The question is which biaxial strain in the (001) plane brings the volume per atom of MgZn2Cd3O6 (Cm) to 14.271 Å³, within 0.010 Å³. Each run uses PBE in GPAW 26.7.0. Only the settings -0.8, 0, +0.8 and +1.6 % are available for runs.

At 0 %, the result is 14.354 Å³. The current value is too high. As stretching a crystal usually gives it more volume, the search steps to -0.8 % and obtains 14.270 Å³. This is within tolerance of the target, 14.271 Å³, and the search ends after two runs.